The question was which of 10 crystals that contain hydrogen had a band gap of 3.48 eV, within 0.20 eV. The band gap was calculated for one candidate at a time with PBEsol in the unnamed code.

Below, the already known mean atomic mass is listed for every candidate.

\begin{tabular}{lrr}
\hline
candidate & structure & mean atomic mass (u) \\
\hline
NaH & zinc blende & 12.0 \\
Cs2AlTlH6 & Fm-3m & 50.3 \\
KB3H8 & Cmcm & 6.6 \\
FeHO2 & Pmn2\_1 & 22.2 \\
NaHF2 & C2/m & 15.5 \\
KH & zinc blende & 20.1 \\
AlOOH & Pnma & 15.0 \\
GdHO2 & P2\_1/m & 47.6 \\
KH & NiAs type & 20.1 \\
YbH3 & Fm-3m & 44.0 \\
\hline
\end{tabular}

Earlier results for crystals that contain hydrogen showed that those with a higher mean atomic mass mostly had a smaller band gap, and this guided the choice of candidates.

The calculation for Cs2AlTlH6, the starting candidate, gave 0.82 eV. To raise the value, FeHO2 was calculated next, its mean atomic mass being 22.2 u and thus lower. The result was 0.00 eV. For FeHO2, the result departed from the target in spite of its mean atomic mass, so the rule of thumb did not fully hold. Since the value fell short of the target, the next candidate was KB3H8, with a lower mean atomic mass of 6.6 u. Its result was 5.47 eV. Drawing a straight line through the previous two results pointed to a mean atomic mass of about 12.3 u. Among those left, NaH (12.0 u) was closest. Its result was 3.42 eV. This was the crystal sought, and the search ended after four runs.